Screening crystals of three elements for a target maximum zone-centre phonon frequency without LO shift

The aim is to find which of 8 crystals of three elements has a maximum zone-centre phonon frequency without LO shift of 181.8 cm⁻¹, within 20.0 cm⁻¹. The maximum zone-centre phonon frequency without LO shift is calculated with RPBE+D3 in VASP 6.6.1, one candidate at a time. Previous calculations supply the volume per atom of all candidates, as shown in the table below.

| candidate | structure | volume per atom (Å³) |
|---|---|---|
| InB3P4 | P-43m | 14.9 |
| B2SbAs | P-4m2 | 16.1 |
| In2SbAs | P-4m2 | 32.6 |
| Al4SbAs3 | P3m1 | 24.8 |
| GaBP2 | P-4m2 | 15.7 |
| InB3Sb4 | P-43m | 22.4 |
| Ga2SbAs | P-4m2 | 26.5 |
| Al2SbAs | P-4m2 | 26.4 |

The search is guided by a trend seen in earlier results for crystals of three elements, where a larger volume per atom mostly comes with a lower maximum zone-centre phonon frequency without LO shift.

The search starts with Ga2SbAs. Its calculated maximum zone-centre phonon frequency without LO shift is 228.1 cm⁻¹.

Since the last result is too high, In2SbAs is chosen next for its larger volume per atom of 32.6 Å³. The calculation gives 189.4 cm⁻¹.

Its result matches the target of 181.8 cm⁻¹ within the tolerance, so the search stops after two runs with this crystal.